Tuning the volume per atom of CdO (rock salt) by share of Cd replaced by Mg

The goal is a volume per atom of 10.7 Å³ for CdO (rock salt), within 0.2 Å³. We vary the share of Cd replaced by Mg and calculate with PET-OMAD-S in UPET. Calculations are available only at 0, 25, 50, 75 and 100 %.

At 50 %, the result is 11.6 Å³. This exceeds the target. A single run gives no direction. At 100 %, the result is 9.4 Å³.

The last two runs suggest, by a straight line, about 70 %. The closest setting we can use is 75 %. It yields 10.6 Å³. It matches the target of 10.7 Å³ within the tolerance. No further runs are needed.